Finding the biaxial strain in the (010) plane that gives CoMo2S4 (C2/m) a chosen mean nearest-neighbour distance

The task is to find the biaxial strain in the (010) plane at which CoMo2S4 (C2/m) has a mean nearest-neighbour distance of 2.326 Å, within 0.002 Å, using MACE-MPA-0 in MACE 0.3.16. Calculations are available only at -2.25, -1.5, -0.75 and 0 %.

At 0 %, the first run gives 2.338 Å. -1.5 % comes next and gives 2.315 Å. It was chosen because the value so far is too high and stretching a crystal usually moves its atoms apart. Through the last two results, a straight line meets the target at about -0.78 %, so the next run is at -0.75 %. It gives 2.326 Å. That is close enough to 2.326 Å. The search needed three runs in all.